We want to find the share of Se replaced by Te at which the in-plane Young's modulus of Ga2SeS (single layer) reaches 57 N/m, within 1 N/m. We answer this with calculations using PET-OMAD-S in UPET. The runs are limited to 0, 33.3, 66.7 and 100 %.

We begin with a run at 66.7 %. It gives 64 N/m. This is too high. One run does not show which way to go. So we make a second run at 33.3 %. It gives 67 N/m. That step was in the wrong direction. The next run is at 100 %, on the opposite side. The result is 57 N/m. This result is within the tolerance. The search took three runs in total.